The search covers 12 films that contain indium, with an ionisation energy of 4.89 eV, within 0.06 eV, as the aim. One candidate at a time is calculated with PBEsol in GPAW. The calculations start from structures relaxed earlier with r2SCAN.

The band gap of each candidate, known from earlier calculations, is listed below.

```
candidate           crystal structure    film  band gap (eV)
GaIn3P4(010)                       Cm   4.1 Å           1.97
Ga3In2As5(010)                     Cm   4.1 Å           1.62
InCl(001)                        Cmcm  20.3 Å           1.47
ZnIn2Se4(101)                   I-42m   5.1 Å           1.36
Ga3InSb2As2(11-20)               P3m1  10.7 Å           0.67
InSb(110)                 zinc blende   9.2 Å           0.78
NaInSe2(11-20)                   R-3m   7.9 Å           1.77
InHO2(100)                     Pmn2_1  10.0 Å           1.65
In2AsN(100)                    Pmn2_1   5.8 Å           0.61
AlIn2Sb3(010)                    Imm2  13.6 Å           0.80
InTlS2(100)                    I4/mcm   3.9 Å           1.41
GaIn2SbAs2(010)                    Cm   8.6 Å           0.95
```

Earlier results for films that contain indium show that those with a larger band gap mostly have a higher ionisation energy. The choice of candidate follows this rule.

The search starts with GaIn3P4(010), which gives 5.54 eV. Since the result is too high, InCl(001) is taken next, with its smaller band gap of 1.47 eV. It gives 4.90 eV. The result meets the target of 4.89 eV within the tolerance, so this is the crystal sought.